**Biaxial strain in its plane needed for a chosen ionisation energy in MoSe2 (single layer)**

This search finds the biaxial strain in its plane for which the ionisation energy of MoSe2 (single layer) equals 5.531 eV within 0.008 eV. Calculations: r2SCAN, GPAW. The search is limited to -2, -1, 0, +1 and +2 %. Runs at other settings are not possible.

At 0 %, the first run gives 5.579 eV. That is too high. We need a second point to see the trend and choose -1 %. The result is 5.528 eV. This lies within the tolerance of the target. The search took two runs. An interpolation between runs puts exactly 5.531 eV at about -0.94 %.